# Finding the strain along [001] under uniaxial stress that gives YNiSb (half-Heusler) its target density

At which strain along [001] under uniaxial stress does the density of YNiSb (half-Heusler) hit 7.13 g/cm³, within 0.01 g/cm³? We find out by running PBEsol calculations in VASP 6.6.1. We can run the calculations at -1.5, 0, +1.5 and +3 % and at no other settings.

We start at 0 % and get 7.26 g/cm³. So far the result is too high. We know that stretching a crystal usually lowers its density, so that points to +1.5 % as the next setting. It gives 7.19 g/cm³. A straight line through the last two runs reaches the target at about +2.8 %. The nearest available setting is +3 %, which gives 7.12 g/cm³. That is inside the tolerance, so the search stops here after three runs.